### Searching among films with (11-20) faces for a given electron affinity

The task is to find, among 13 films with (11-20) faces, a crystal whose electron affinity is 3.56 eV to within 0.07 eV. Each candidate is calculated in turn with PBE, using SIESTA. All calculations start from structures that were relaxed with PBEsol in a previous step. The following table shows the band gap for each candidate, as obtained in earlier calculations.

```
candidate,crystal structure,film,band gap (eV)
GaIn2Sb3(11-20),P3m1,4.5 Å,1.16
GaInSbAs(11-20),P3m1,6.5 Å,0.73
InN(11-20),wurtzite,5.3 Å,0.46
ScAlO3(11-20),R3c,5.1 Å,3.69
Zn3Hg2SeS4(11-20),R3m,7.9 Å,1.94
YAl2InN4(11-20),R3m,4.7 Å,1.03
AlH3(11-20),R-3c,11.0 Å,2.01
CuScO2(11-20),P6_3/mmc,8.0 Å,2.21
SiGe2Sn(11-20),R3m,"6.2 Å, H-capped",1.43
ScTlSe2(11-20),R-3m,5.8 Å,0.55
GaInAs2(11-20),R3m,4.2 Å,1.72
MnCdTe2(11-20),P3m1,9.0 Å,0.57
AlGaIn3As5(11-20),R3m,4.2 Å,1.71
```

The choice of candidates is guided by earlier results for films with (11-20) faces, in which a larger band gap mostly comes with a smaller electron affinity.

The first candidate is ScAlO3(11-20), and the calculation gives 2.65 eV. The result lies below the target. Following the rule of thumb, we pick a crystal whose band gap is smaller, namely CuScO2(11-20) (2.21 eV), and obtain 1.80 eV. The rule of thumb fails for CuScO2(11-20), whose result lies further from the target than before. The band gap alone does not settle the matter, and we carry on. Because the value is below the target, we look for a smaller band gap and take InN(11-20) (0.46 eV). Its result is 4.61 eV. From the last two results, a linear estimate gives a band gap of roughly 1.11 eV. Among the candidates left, GaIn2Sb3(11-20) is nearest with 1.16 eV. The result is 3.53 eV. With this result the search is over, because this crystal is the one being sought.